Among 10 films that contain magnesium, which one has an electron affinity of 5.344 eV, within 0.100 eV? I find out with PBE calculations in ABINIT, one crystal at a time.

From earlier calculations I already know the band gap of every candidate:

```
candidate        crystal structure                     film  band gap (eV)
MgS(001)                         –  10 Å, Mg at the surface            2.9
MgTe(10-10)               wurtzite                   16.0 Å            2.4
Mg2AsI(11-20)                  R3m                    8.9 Å            1.3
MgZnF4(100)                P-42_1m                    7.1 Å            4.6
MgZnS2(001)                      –  10 Å, Zn at the surface            0.4
MgCdS2(001)                      –  10 Å, Cd at the surface            0.4
CaMgF4(010)                   Cmmm                   10.7 Å            5.6
MgAlGaO4(11-20)                R3m                    4.8 Å            2.7
CaMgS2(001)                      –  10 Å, Ca at the surface            2.6
MgO(001)                 rock salt                    8.5 Å            3.6
```

Earlier results for films that contain magnesium show that those with a larger band gap mostly have a smaller electron affinity. I use this to choose the next candidate.

My first calculation is for Mg2AsI(11-20), which gives 3.754 eV. The result is below the target. I therefore choose MgZnS2(001), with a smaller band gap of 0.4 eV, and get 5.275 eV. That fits 5.344 eV within the tolerance, and the search ends after two runs.